### The effective hole mass of ZrHfSeS3O2 (single layer) as a function of biaxial strain in its plane

The question considered here is the biaxial strain in its plane at which ZrHfSeS3O2 (single layer) attains an effective hole mass of 0.473 mₑ, with a tolerance of 0.006 mₑ. Calculations with PBE, carried out in GPAW, are used to answer it. Calculations are available only at -2, -1, 0, +1 and +2 %.

The first run, at -1 %, gives 0.362 mₑ.

The value lies below the target, but with only one point the direction in which to proceed is undetermined. A run at +1 % gives 0.410 mₑ.

The last step moved the value in the right direction but not far enough. The next run is at +2 %, further along, and gives 0.470 mₑ.

This satisfies the tolerance. The search therefore ends, having required three runs in total.